At what biaxial strain in the (001) plane does In2SiGeO7 (Cm) reach a band gap of 2.518 eV, to within 0.005 eV? Calculations with PBEsol in GPAW 26.7.0 can settle this. For this one, runs can be done at -3, -2, -1 and 0 % and nowhere in between.

The first run, at 0 %, gives 2.429 eV. Since the opening run sat at an extreme of the available settings and fell short, there is only one direction left to go. The next choice is therefore −1 %, which gives 2.465 eV. Moving on in the same direction, to −3 %, gives 2.521 eV. The result is within the tolerance around the target, which ends the search after three runs.